14 crystals of space group R-3. Looking for a minimum direct gap of 5.39 eV (within 0.20 eV). One calculation per candidate, HSE06@PBE in GPAW. Crystal structures: relaxed with PBE first. The values here were calculated on those.

Each candidate's mean atomic mass is already available. Here it is.

\begin{tabular}{lr}
\hline
candidate & mean atomic mass (u) \\
\hline
LiSbO3 & 35.34 \\
Li2NbSbO6 & 32.45 \\
CaPtB2O6 & 35.28 \\
Li6MoO6 & 17.97 \\
ZnSnCl6 & 49.60 \\
MgGeO3 & 28.99 \\
ZnPbCl6 & 60.66 \\
AlGaBi2O6 & 61.07 \\
RbAsF6 & 34.30 \\
CaSnF6 & 34.10 \\
AlGaS3 & 38.58 \\
ZnSiCl6 & 38.27 \\
ZnGeCl6 & 43.84 \\
GaInO3 & 46.51 \\
\hline
\end{tabular}

For crystals of space group R-3, a higher mean atomic mass mostly goes with a smaller minimum direct gap. That is from earlier results. We use it to pick the next candidate.

1. Started with ZnSnCl6. Got 2.82 eV.
2. This is below the target, so a crystal with a lower mean atomic mass is next: Li2NbSbO6, with 32.45 u. It gives 4.93 eV.
3. Linear estimate: mean atomic mass near 28.71 u. Nearest remaining candidate is MgGeO3, at 28.99 u. Got 5.45 eV.

The crystal we looked for is found. The search ends.